Calculations with PBEsol in VASP are used to establish the strain along [1-100] under uniaxial stress that gives Zn2TeS (P3m1) a mean nearest-neighbour distance of 2.405 Å, to within 0.001 Å. Calculations are available only at the settings -2.25, -1.5, -0.75 and 0 %.

A first calculation is made at 0 %, with the result 2.413 Å. Because stretching a crystal usually moves its atoms apart, a value that is too high indicates on which side the search should continue. Accordingly, -0.75 % is tried next, and 2.410 Å is obtained. From a straight line through the two latest points, the target is expected at about -2.00 %. A run at -2.25 %, the nearest possible setting, gives 2.405 Å. With this result inside the tolerance, the search is complete after three runs.